Crystals of space group Pm-3m that contain chlorine: screening by Young's modulus

This entry searches 11 crystals of space group Pm-3m that contain chlorine for a Young's modulus of 22 GPa within 1 GPa. Each candidate is calculated in turn with PBE in VASP. The following values of mean nearest-neighbour distance come from earlier calculations on the candidates.

```
candidate  mean nearest-neighbour distance (Å)
CsK3Cl4                                 3.3076
Na4ClF3                                 2.5241
KNa3Cl4                                 2.9549
Cu4Br3Cl                                2.6730
Cs3KCl4                                 3.4740
Ba3CaCl8                                3.0494
Na4ICl3                                 2.9755
K3TlCl4                                 3.2099
Li4I3Cl                                 2.9275
Na4I3Cl                                 3.1864
Na4Cl3F                                 2.7601
```

Earlier results for crystals of space group Pm-3m that contain chlorine show that those with a larger mean nearest-neighbour distance mostly have a lower Young's modulus. This trend guides the choice of candidates, and it applies only to crystals of space group Pm-3m that contain chlorine.

1. Na4ClF3 comes first and gives 55 GPa.
2. The next candidate, Cs3KCl4, has a larger mean nearest-neighbour distance of 3.4740 Å and gives 17 GPa.
3. A straight line through the last two results puts the target at a mean nearest-neighbour distance of about 3.3490 Å. CsK3Cl4 comes nearest among those left (3.3076 Å) and gives 20 GPa.
4. A linear estimate through the last two points gives a mean nearest-neighbour distance of about 3.1967 Å, so Na4I3Cl, at 3.1864 Å, is next. It yields 24 GPa.
5. Drawing a straight line through the last two results gives a mean nearest-neighbour distance near 3.2470 Å. K3TlCl4, with 3.2099 Å, is the closest left and gives 22 GPa.

The search stops here, since this crystal meets the target. Total: five runs.